Selecting among crystals that contain indium by shear modulus

Which of 9 crystals that contain indium has a shear modulus of 116.1 GPa, within 4.0 GPa? We answer this by calculating the shear modulus of one candidate after another with LAK in VASP. The following table lists the mean nearest-neighbour distance of the candidates, taken from earlier calculations.

| candidate | mean nearest-neighbour distance (Å) |
|---|---|
| InAs (zinc blende) | 2.691 |
| ScInN2 (P4/mmm) | 2.303 |
| InP (wurtzite) | 2.588 |
| Sc3InN4 (Pm-3m) | 2.292 |
| Al2InAsP2 (P3m1) | 2.449 |
| ScIn3N4 (Pm-3m) | 2.334 |
| InP (zinc blende) | 2.588 |
| InN (zinc blende) | 2.191 |
| AlInAs2 (P-4m2) | 2.546 |

Earlier results for crystals that contain indium show that those with a larger mean nearest-neighbour distance mostly have a lower shear modulus. This guides the choice of candidates.

As the first candidate, ScIn3N4 has a shear modulus of 103.0 GPa. Being below the target, the result calls for a smaller mean nearest-neighbour distance. The next candidate, ScInN2 at 2.303 Å, gives 118.1 GPa. This crystal meets the target, and no further candidates are examined.